## Selecting one of the crystals that contain iron by its mean nearest-neighbour distance

To find which of 9 crystals that contain iron has a mean nearest-neighbour distance of 2.6280 Å within 0.0200 Å, candidates are calculated one at a time with PET-OMat-S in UPET. The mean atomic mass of each candidate is already known and is listed below:

| candidate | mean atomic mass (u) |
|---|---|
| MnFe4Co3 (Im-3m) | 57 |
| FeNiC2O6 (R-3) | 23 |
| FeBiTe3 (cubic perovskite) | 130 |
| Fe3Co4Ni2Si3 (P-3m1) | 50 |
| Ba2FePbO6 (Fm-3m) | 63 |
| Fe9CoPd2 (P4/mmm) | 65 |
| FeMo2 (P-3m1) | 83 |
| FeCo2Ni (P4mm) | 58 |
| Fe2TeC (Pmc2_1) | 63 |

Earlier results for crystals that contain iron show that those with a higher mean atomic mass mostly have a larger mean nearest-neighbour distance. This guides the choice of the next candidate. The first candidate is Fe9CoPd2, with a mean nearest-neighbour distance of 2.5136 Å. The result is below the target. The next candidate, FeMo2, has a higher mean atomic mass of 83 u and gives 2.6175 Å. With this result the target is met, and the search among the crystals is complete.